Which strain along [1-100] under uniaxial stress brings the mean nearest-neighbour distance of SrGa2 (P6/mmm) to 2.803 Å, within 0.001 Å? PBEsol calculations in CP2K give the answer. Calculations can be done at -0.8, 0, +0.8 and +1.6 % and at no other settings.

The first run, at 0 %, gives 2.796 Å. The current result is too low. This points to +0.8 %, because stretching a crystal usually moves its atoms apart, and the run at +0.8 % gives 2.799 Å.

The linear estimate from the last two runs is about +1.87 %, so the next run is at +1.6 %, the nearest setting: 2.802 Å. This is within tolerance of the target, so the search ends.